For SbAs3 (Pm), the pressure giving a lattice parameter b of 3.886 Å, within 0.001 Å, was sought. The runs used LDA in CP2K 2026.2. Runs were available for 0, 0.5, 1 and 2 GPa, and only for these.

At 0 GPa, the starting point, the result was 3.904 Å.

The value so far was too high. Because pressure usually shortens the lattice parameters, the next run used 0.5 GPa, which gave 3.894 Å.

From the last two runs, a linear estimate placed the target near 0.90 GPa. Since 1 GPa was the closest available setting, it was used, giving 3.887 Å.

The search ended here, since the result was within the tolerance.

The following table records every run in the order it was made.

| pressure (GPa) | b (Å) |
|---|---|
| 0 | 3.904 |
| 0.5 | 3.894 |
| 1 | 3.887 |